The aim is a lattice parameter c of 6.968 Å for ZrTe (Pnma), within 0.003 Å, and the setting to vary is the pressure. Each run is an MS-PBEl calculation in VASP. Keep in mind that the only settings I am able to compute are 0, 1, 2 and 3 GPa.

I begin at 0 GPa, which gives 7.010 Å.

I have a value that is too high. Because pressure usually shortens the lattice parameters, the next setting to try is 2 GPa, and it yields 6.969 Å.

That is within the tolerance, so I stop here.